Target longitudinal speed of sound in crystals that contain platinum

The longitudinal speed of sound of 14 crystals that contain platinum is calculated one by one with PET-OMat-S (UPET 0.3.1) until one reaches 5.22 km/s within 0.05 km/s.

Known values of mean nearest-neighbour distance from previous calculations, per candidate:

```
candidate	mean nearest-neighbour distance (Å)
Fe6CoNi2Pd2Pt (Cm)	2.548
Fe2Ni3Pt3 (P4mm)	2.553
VFeNi3Pt3 (P-4m2)	2.616
Ni3Pt5Si3Ge (Pm)	2.372
FeCuAuPt (Pmm2)	2.669
Cd3Pt3SnSb (Pm)	2.732
Mn2Pt (Immm)	2.688
Mn2Pd5Pt (P4/mmm)	2.770
Co7Pt (Fm-3m)	2.542
Ce2Pt3Ru3B4 (P6/mmm)	2.292
Ti3Co4Pt (R-3m)	2.433
FeNi2Pt (Pmmm)	2.528
Mn2CoNi4Pt (Pmm2)	2.524
CuPtIr (P3m1)	2.645
```

Previous results for crystals that contain platinum: larger mean nearest-neighbour distance, mostly lower longitudinal speed of sound. Used to order the candidates. CuPtIr first. Result 4.53 km/s. This is too low, so the next candidate has a smaller mean nearest-neighbour distance: Mn2CoNi4Pt, with 2.524 Å. It gives 5.19 km/s. This is the crystal sought. Search closed.